The task is to find, among 10 crystals of space group Pmn2_1, a crystal with an effective hole mass of 1.0 mₑ, within 0.1 mₑ. Candidates are calculated one after another with PBEsol in VASP.

The table below lists the band gap of every candidate, taken from earlier calculations.

```
candidate  band gap (eV)
BaSrO4               2.5
CsPbBrCl2            3.0
Li3PO4               6.0
Zn2GaAgS4            1.6
Al2SbAs              0.7
Li3SbO4              2.7
Li3AsO4              4.2
Li3BiO4              1.3
ScInN2               1.5
ZrSiO4               2.5
```

For crystals of space group Pmn2_1, earlier results indicate that a larger band gap mostly goes with a larger effective hole mass, and the choice of candidates is guided by this.

Starting with ZrSiO4, the effective hole mass is found to be 1.8 mₑ. The result exceeds the target. The next candidate therefore has a smaller band gap: Li3BiO4 (1.3 eV), which gives 1.1 mₑ. Since this is within the tolerance, this crystal is the one that was looked for.